Setting the mean nearest-neighbour distance of SiGe2Sn (R3m) by adjusting the strain along [0001] under uniaxial stress

At which strain along [0001] under uniaxial stress does the mean nearest-neighbour distance of SiGe2Sn (R3m) come to 2.4720 Å, within 0.0010 Å? This is determined here with revTPSS calculations carried out in VASP. Runs can be carried out only at -1.6, -0.8, 0, +0.8 and +1.6 %, so the answer has to be found among these settings.

The first calculation, at +0.8 %, gives 2.4750 Å. So far the value is too high. Since stretching a crystal usually moves its atoms apart, the next setting should lie on the side that corrects this, and −0.8 % was chosen. It gave 2.4643 Å. Drawing a straight line through the last two runs places the target near +0.35 %. The closest setting that can be used is 0 %, and there the result is 2.4696 Å. No available setting meets the target. The neighbouring settings 0 % and +0.8 % give results on either side of 2.4720 Å, but both lie outside the tolerance. Of the two, 0 % comes closer, with 2.4696 Å, and a linear interpolation between them places the target at about +0.36 %.